Which of 14 crystals that contain antimony has a density of 5.18 g/cm³, within 0.20 g/cm³? The density is calculated with PBEsol in VASP 6.6.1 for one candidate at a time. Below, each candidate is listed with its mean atomic mass, which is already known.

```
candidate,structure,mean atomic mass (u)
Ga3SbAsP,P3m1,73
VSbSe2O2,Cmmm,60
IrSbSe,Pca2_1,131
Al7SbAs2P4,Cm,42
InSb2AsTe4Se2,Imm2,110
K2Na3CuSb2,R3m,57
Al5Sb3As2,R3m,65
Al6GaSbN8,Pm,29
EuZnSb,P6_3/mmc,113
Zr10CrSb5,I422,98
HfTiCuSb3,Pmm2,109
Ga5Sb3P2,R3m,78
GaIn3Sb3As,Amm2,107
GaInSb2,P-4m2,107
```

Among crystals that contain antimony, a higher mean atomic mass has mostly gone together with a higher density in earlier results, and the choice of candidates follows this trend.

For IrSbSe, the first candidate, the calculated density is 11.02 g/cm³.

This is too high, so a crystal with a lower mean atomic mass comes next: K2Na3CuSb2, with a mean atomic mass of 57 u. It gives 3.23 g/cm³.

A straight line through the last two results puts the target at a mean atomic mass of about 76 u. Among the crystals left, Ga5Sb3P2 comes nearest, with 78 u, and it gives 5.14 g/cm³.

The value matches 5.18 g/cm³ within the tolerance, so this is the crystal sought.